The search is for one of 13 crystals that contain silicon with a minimum direct gap of 2.039 eV, give or take 0.100 eV. Each candidate is calculated in turn with r2SCAN in VASP. For the geometry, an earlier relaxation with PBE was used. What we already know is the mean atomic mass of each crystal:

```
candidate         mean atomic mass (u)
YNbSi2O8 (I-4m2)                 30.50
SiGe4SnN8 (C2/m)                 39.24
Si7Ge (P-43m)                    33.65
Ti2Si2SN4O (Cm)                  25.60
SiGe7 (P3m1)                     67.06
Mg2ZrSiO6 (R3)                   26.39
Si2Sn (P3m1)                     58.29
Si5Ge7 (P3m1)                    54.07
SnSiO4 (Cmmm)                    35.13
Si5PbN8 (Pm)                     32.83
SiGe2SnO8 (P-1)                  35.00
Sr2Si (Pnma)                     67.78
ZrSiC2 (P3m1)                    35.83
```

Earlier results for crystals that contain silicon offer a useful guide: those with a higher mean atomic mass mostly have a smaller minimum direct gap.

The search begins with YNbSi2O8, giving 3.057 eV. The value lies above the target. A crystal with a higher mean atomic mass should help, so SiGe4SnN8 (39.24 u) is next, giving 1.617 eV. The last two results, joined by a straight line, reach the target at a mean atomic mass of about 36.68 u. Among the remaining crystals, ZrSiC2 is nearest with 35.83 u, giving 1.023 eV. ZrSiC2 breaks the rule of thumb. Its result lies further from the target, which shows that the mean atomic mass alone does not decide the outcome. Since the value falls short, we look for a lower mean atomic mass and choose Si5PbN8, with 32.83 u. Its result is 1.980 eV. So this is the crystal we set out to find, and it took four runs to get there.